## Screening crystals that contain selenium for a target band gap

Question: which of 13 crystals that contain selenium has a band gap of 2.3 eV, within 0.1 eV? The band gap is calculated for one candidate at a time with PBE0@PBE in GPAW 26.7.0. The crystal structures were relaxed beforehand with PBE. Listed below, the mean atomic mass of every candidate, known beforehand.

```
candidate    structure  mean atomic mass (u)
Zn4TeSe3         P-43m                 78.25
MgCdSe2           P3m1                 73.66
BaHgPbSe3          P-6                130.34
LuAlSe3           C2/m                 87.77
ZrSnSe2S2           C2                 72.00
Sr2Zr2Se3O3       Pmmm                 64.26
ZrHfSe4           Pmmn                 97.60
Mg2Se3C2O3          C2                 35.75
In2CdSe4           I-4                 93.99
Zn4Se3S             Cm                 66.31
MgSn4Se2S3          Cm                 75.33
Ba2LaNbSe6        C2/m                 98.03
ZnCd3Te2Se2       Cmm2                101.97
```

Earlier results for crystals that contain selenium show that a higher mean atomic mass mostly goes with a smaller band gap. This guides the choice of the next candidate.

For ZrHfSe4, calculated first, the result is 1.9 eV. Since the value is below the target, Zn4TeSe3 follows, with its lower mean atomic mass of 78.25 u. It gives 2.6 eV. Straight-line estimate: mean atomic mass 86.54 u. Next: LuAlSe3, at 87.77 u. Result 2.7 eV. Contrary to the expected trend, LuAlSe3 ends up further from the target. The mean atomic mass does not account for everything. Since the value is above the target, In2CdSe4 follows, with its higher mean atomic mass of 93.99 u. It gives 2.3 eV. This crystal is the one sought. Search complete.